Sought: one of 12 crystals of space group Cm with a volume per atom of 25.177 Å³, within 0.700 Å³. Candidates are calculated one at a time with PET-OMat-S in UPET 0.3.1.

Known mean atomic mass of the candidates:

| candidate | mean atomic mass (u) |
|---|---|
| Ti4SN4O | 29.56 |
| Mn2ZnCd3O6 | 50.71 |
| KScAl2Au2 | 88.66 |
| Ca4I5Br3 | 86.21 |
| AlGa2InSb3As | 90.18 |
| MnGeSb2TeSe4 | 90.51 |
| Al3Ga2As3N2 | 47.32 |
| Mo3Si5Ge | 55.66 |
| Ga3In2As3P2 | 72.55 |
| LaYO3 | 55.16 |
| Zr2HfTiN4 | 58.10 |
| AlGaInSb3 | 96.13 |

Among crystals of space group Cm, those with a higher mean atomic mass have mostly had a larger volume per atom in earlier results, and the search uses this.

For Al3Ga2As3N2, the first candidate, the volume per atom is 17.836 Å³. The result lies below the target, so Ga3In2As3P2 is tried next, as its mean atomic mass is higher (72.55 u). It gives 24.736 Å³. This meets the target within the tolerance, so the search ends here with this crystal.